Task: find which of 13 crystals of three elements has a minimum direct gap of 1.38 eV, within 0.10 eV. The minimum direct gap is calculated for one candidate at a time with r2SCAN in the unnamed code. Candidates and their known mean atomic masses:

```json
[
  {"candidate": "Cu2SiSe3", "structure": "Cc", "mean atomic mass (u)": 65.35},
  {"candidate": "NaSbO3", "structure": "cubic perovskite", "mean atomic mass (u)": 38.55},
  {"candidate": "AlIn3N4", "structure": "P-43m", "mean atomic mass (u)": 53.43},
  {"candidate": "LiScO2", "structure": "P4_12_12", "mean atomic mass (u)": 20.97},
  {"candidate": "SiPN3", "structure": "Amm2", "mean atomic mass (u)": 20.22},
  {"candidate": "Zn2SeS", "structure": "P-4m2", "mean atomic mass (u)": 60.45},
  {"candidate": "LiAlS2", "structure": "I-42d", "mean atomic mass (u)": 24.51},
  {"candidate": "Al2InN3", "structure": "P6_3mc", "mean atomic mass (u)": 35.13},
  {"candidate": "HfSiO4", "structure": "P-3m1", "mean atomic mass (u)": 45.10},
  {"candidate": "ZnCdSb4", "structure": "F222", "mean atomic mass (u)": 110.81},
  {"candidate": "MoTeO6", "structure": "Cmmm", "mean atomic mass (u)": 39.94},
  {"candidate": "Zn4BeSe5", "structure": "I-4", "mean atomic mass (u)": 66.54},
  {"candidate": "Al6BiSb5", "structure": "P-4m2", "mean atomic mass (u)": 81.64}
]
```

Among crystals of three elements, a higher mean atomic mass has mostly gone with a smaller minimum direct gap in earlier results, and the search uses this to choose the next candidate.

1. The first candidate is Zn2SeS. Its minimum direct gap comes out as 2.17 eV.
2. Above target. The next candidate, Al6BiSb5, has a higher mean atomic mass of 81.64 u and returns 1.43 eV.

The value agrees with 1.38 eV within tolerance, which identifies this crystal as the one being searched for.